**Finding the isotropic strain that gives ZnS (zinc blende) its wanted band gap**

The task: find the isotropic strain that gives ZnS (zinc blende) a band gap of 2.36 eV, within 0.03 eV. We use PBEsol in the unnamed plane-wave code. Only the settings -5.42, -2.27, -1.06 and 0 % are available for a run, and the search stays within them.

The search begins at 0 %, which gives 2.08 eV. The search starts at the end of the available range, but the value there is too low. As a result, every remaining candidate lies on one side, and -1.06 % comes next. It yields 2.22 eV. From a straight line through the last two points, the target lies at about -2.1 %. The nearest setting, -2.27 %, gives 2.38 eV. With this value inside the tolerance, no further run is needed.

The table below lists every run described above, in the order in which we make them.

```
strain (%)  band gap (eV)
0                    2.08
-1.06                2.22
-2.27                2.38
```